Worked example: the pressure at which AlNi (CsCl type) reaches a given density

For AlNi (CsCl type) we seek the pressure that brings its density to 6.12 g/cm³, allowing a tolerance of 0.01 g/cm³. The calculations are run with PBEsol in VASP 6.6.1. We are restricted to the settings 0, 1.5, 3 and 4.5 GPa, since runs are possible at these and at no others.

Starting at 0 GPa, the result is 6.07 g/cm³. As the current value is too low and pressure raises the density, the search moves to 3 GPa. This gives 6.17 g/cm³. A straight line through the last two runs reaches the target at about 1.5 GPa. The nearest available setting is 1.5 GPa, which gives 6.12 g/cm³. This lies within the tolerance, so we are finished after three runs.